# Setting the mean nearest-neighbour distance of GaAlP2 (P3m1) by variation of biaxial strain in the (0001) plane

The question is at which biaxial strain in the (0001) plane the mean nearest-neighbour distance of GaAlP2 (P3m1) reaches 2.389 Å, within 0.002 Å. Calculations with rev-vdW-DF2 in VASP 6.6.1 are used to answer it. No settings other than -2, -1, 0, +1 and +2 % could be computed in this series.

The series began at 0 %, with a result of 2.372 Å. The present result is too low, and because stretching a crystal usually moves its atoms apart, the appropriate side of the range is clear. The next run, at +1 %, returned 2.385 Å. The direction was correct but the step too small. Continuing to +2 % gave 2.389 Å. The result agrees with the target of 2.389 Å within the tolerance, so no further runs are needed. The search took three runs.